Effect of biaxial strain in the (001) plane on the density of CoNi2RuSi8 (P2/m)

The biaxial strain in the (001) plane is varied until the calculated density of CoNi2RuSi8 (P2/m) comes within 0.008 g/cm³ of 5.403 g/cm³. All runs use r2SCAN in the unnamed code. No settings other than -3, -2, -1 and 0 % are accessible to calculation.

Starting at 0 %, the calculation gives 5.234 g/cm³. At this stage the result was too low. It is known that stretching a crystal usually lowers its density. Accordingly, the search moved to −1 %, where the calculated value was 5.294 g/cm³.

Drawing a straight line through the two latest results gives about −2.8 % for the target. The run is made at −3 %, the nearest available setting, and yields 5.401 g/cm³. As this is within the tolerance of the target value, no further runs were made. The search required three runs.